Searching crystals that contain nickel for a target mean nearest-neighbour distance

Here, 12 crystals that contain nickel are candidates. One of them should have a mean nearest-neighbour distance of 2.36 Å, within 0.01 Å. The candidates are calculated one by one with PBEsol, using Quantum ESPRESSO 7.5. The mean atomic mass is already known for each candidate. It is listed below.

| candidate | structure | mean atomic mass (u) |
|---|---|---|
| Ti2NiPtGe2 | R3m | 82.5 |
| Ni2Si | P6_3/mmc | 48.5 |
| Ni4CuAgSn2 | P4/mmm | 80.5 |
| MnFeCo3Ni3 | P4mm | 58.0 |
| TlFeNiS2 | I-4m2 | 76.6 |
| Ni2SiGe | Pmm2 | 54.5 |
| AlNiAgPt | Pmmm | 97.2 |
| NiCu2Pt | R3m | 95.2 |
| BaZn2Ni | R3m | 81.7 |
| Fe2NiPd | P4/mmm | 69.2 |
| TiNiO3 | R-3 | 30.9 |
| V6CoNi | Pm-3 | 52.9 |

It has been found for crystals that contain nickel that, where the mean atomic mass is higher, the mean nearest-neighbour distance is mostly larger as well. This guides the search.

1. The first candidate is MnFeCo3Ni3. Its mean nearest-neighbour distance comes out as 2.45 Å.
2. This is too high. So a crystal with a lower mean atomic mass is taken next: V6CoNi, with 52.9 u. It gives 2.36 Å.

With this crystal, the search is complete after two runs.